At which pressure does the lattice parameter a of ReMoTe4 (P-6m2) come to 3.6651 Å, within 0.0050 Å? Calculations with rVV10, run in the unnamed code, are used to find out. The settings open to calculation are limited to 0, 1, 2, 3 and 4 GPa.

At 1 GPa, the first calculation gives 3.6382 Å. At this stage the result is too low. It is known that pressure usually shortens the lattice parameters, so the search moved to 0 GPa, which gave 3.6622 Å. This lies within the tolerance, so the search ends here.